For Ca2SnTeO6 (C2/m), the biaxial strain in the (001) plane is to be found at which the minimum direct gap comes to 1.87 eV ± 0.01 eV. Each setting is calculated with PBE in VASP 6.6.1. We can perform runs at 0, +0.5, +1 and +1.5 %, but at no other settings.

Run 1 is made at 0 %. It gives 1.94 eV. The value obtained at the extreme setting used first is too high. This leaves only the settings on one side to be examined, beginning with +1 %, for which the calculation gives 1.87 eV. With this the target of 1.87 eV is met within the tolerance, and the search is complete.